### Finding the number of layers that gives LiHO (P4/nmm) the wanted band gap

For LiHO (P4/nmm), I look for the number of layers that brings the band gap to 4.67 eV, with a tolerance of 0.01 eV. Each run is an r2SCAN+D3(BJ) calculation in the unnamed plane-wave code. For this question, I am limited to 1, 2, 3 and 5 layers.

I start with a run at 3 layers and obtain 4.64 eV. The value is too low. With only one run I cannot tell in which direction to move, so I try 1 layer next and obtain 4.73 eV. Somewhere between 1 layer and 3 layers the target must be reached, so I run 2 layers next. The result is 4.67 eV. This result lies within the tolerance of the target value, so no further run is needed.

To close, I list the runs described above in the table below, kept in the order in which I ran them.

\begin{tabular}{lr}
\hline
layers & band gap (eV) \\
\hline
3 & 4.64 \\
1 & 4.73 \\
2 & 4.67 \\
\hline
\end{tabular}